Among 13 crystals of four elements, a crystal with a mean nearest-neighbour distance of 3.0720 Å, within 0.0400 Å, was sought. Candidates were calculated one after another with PBE in CP2K 2026.2.

The table below gave the known mean atomic mass of each candidate.

```
candidate           mean atomic mass (u)
Ca2TiTaO6 (I4/m)                      40
ZrGeSn2O8 (I-4)                       44
ZrSnPb2O6 (P4/mmm)                    72
CdHgTeS (P2)                         118
SnPbTeS (Pmmn)                       121
Ba2NiWO6 (Fm-3m)                      61
ZrHfTi2O8 (P2)                        41
Ca2HfSnO6 (Fm-3m)                     47
Pb4TeSeS2 (Cmmm)                     137
HfNbMo2C2 (P3m1)                      81
TaNbW2S8 (Cmm2)                       75
GaCuBiI (P6_3mc)                     117
GeSnSb4Se8 (Cm)                       94
```

Since earlier results for crystals of four elements had mostly paired a higher mean atomic mass with a larger mean nearest-neighbour distance, this relation was used to pick the next candidate. The first candidate was HfNbMo2C2, with a mean nearest-neighbour distance of 2.1694 Å. This was too low, so a crystal with a higher mean atomic mass came next: Pb4TeSeS2, with 137 u. It gave 3.0756 Å. The result matched the target of 3.0720 Å within the tolerance, so this crystal was the one sought.